We look for an elastic constant C11 of 160.25 GPa, within 10.00 GPa, among 12 crystals of space group P4mm that contain tungsten. Each candidate gets its own PET-MAD-S 1.6 calculation in UPET. The mean nearest-neighbour distance of every candidate has been calculated before. These values appear in the table.

```
candidate,mean nearest-neighbour distance (Å)
TaWSi2Ge2,2.66
TiWGe2,2.66
Ti3Al11W2,2.72
Ti2TaAl10W3,2.71
Nb2W2CN,2.15
Ti2Al10W3Mo,2.69
W2Si3Ge,2.60
NbWSi2Ge2,2.66
WMoSi2Ge2,2.61
Ti2TaWN2,2.17
Ta3WMo4N4,2.18
Ta2NbRu4W,2.71
```

We rely on a trend seen in crystals of space group P4mm that contain tungsten. There, the elastic constant C11 is mostly lower when the mean nearest-neighbour distance is larger. The trend applies only to crystals of space group P4mm that contain tungsten.

The search begins with TiWGe2. The result is 241.27 GPa. Above target. We move to a larger mean nearest-neighbour distance and calculate Ti3Al11W2, at 2.72 Å. This gives 154.12 GPa. Its result lies within the tolerance of the target value, 160.25 GPa. This crystal is the one sought.